Let's find, for YNiC2 (Amm2), the biaxial strain in the (001) plane at which the Fermi velocity is 3.56 ×10⁵ m/s, allowing 0.02 ×10⁵ m/s either way. The calculations are done with r2SCAN in VASP 6.6.1. Our options for the calculation are -3, -2, -1 and 0 %. Any answer has to be one of these.

Starting with 0 %, the result is 3.93 ×10⁵ m/s. Look at where we started: an end of the range, and the value was already too high. Only one direction is left, so we go to -1 %, which gives 3.80 ×10⁵ m/s. Put a straight line through the last two results and it crosses the target around -2.8 %. The closest setting on offer is -3 %, which gives 3.55 ×10⁵ m/s. So we are within the tolerance of the target and can stop here.